The aim of this search is to find the strain along [1-100] under uniaxial stress at which the mean nearest-neighbour distance of VSiC2 (P6_3mc) reaches 1.9047 Å, within 0.0008 Å. Each run is an r2SCAN calculation in VASP. The set of settings for which runs can be carried out is fixed to -2.25, -1.5, -0.75 and 0 %.

Starting at -2.25 %, the calculation returns 1.8894 Å. The next setting follows from the fact that stretching a crystal usually moves its atoms apart. Since the value so far is too low, the run is made at -0.75 %, and the result is 1.8995 Å. A linear estimate from the last two results places the target near +0.02 %. The next run is therefore at 0 %, the closest setting available, and it gives 1.9049 Å. This value matches 1.9047 Å within the tolerance, which ends the search.